This entry searches 12 crystals of space group P4/mmm that contain oxygen for one whose mean nearest-neighbour distance is 2.231 Å to within 0.009 Å. Candidates are calculated one after another with r2SCAN, using VASP.

For each candidate, the table gives the mean atomic mass, which is known in advance.

| candidate | mean atomic mass (u) |
|---|---|
| Sc2SnPbO6 | 51.2 |
| Y2ScAlO6 | 34.6 |
| HfAl2SnO6 | 44.7 |
| La2YAlO6 | 49.0 |
| BaSn2PbO6 | 67.8 |
| BaSrZr2O6 | 50.3 |
| TaSnPb2O6 | 81.0 |
| NbPb2BiO6 | 81.2 |
| Ba2SrPbO | 117.1 |
| SrSn2PbO6 | 62.8 |
| CaSn2PbO6 | 58.1 |
| LuSc2BiO6 | 57.0 |

Earlier results for crystals of space group P4/mmm that contain oxygen show that those with a higher mean atomic mass mostly have a larger mean nearest-neighbour distance, and this guides the choice of candidates.

The crystal BaSn2PbO6 comes first, and its mean nearest-neighbour distance turns out to be 2.219 Å. To bring the result up, a crystal with a higher mean atomic mass is needed, and TaSnPb2O6, with a mean atomic mass of 81.0 u, gives 2.186 Å. The rule of thumb fails for TaSnPb2O6, whose result lies further from the target than before. Evidently the mean atomic mass is not the only factor, and the search proceeds. As the result is too low, the search moves to a higher mean atomic mass and takes NbPb2BiO6 (81.2 u), which comes out at 2.233 Å. This meets the target of 2.231 Å within the tolerance, so this crystal is the match, after three runs.